Question: at which biaxial strain in the (001) plane does the volume per atom of PdPtSiGe (Pm) reach 15.641 Å³, within 0.030 Å³? We answer it with calculations using PET-OMAD-S in UPET. The available settings are -2, -1, 0, +1 and +2 %. There are no runs at any other setting.

The first run is at 0 % and gives 15.351 Å³. The value so far is too low. Since stretching a crystal usually gives it more volume, the next setting to try is +2 %, on the side that this points to. It gives 15.630 Å³. That is close enough to 15.641 Å³, within the tolerance, so the search ends after two runs.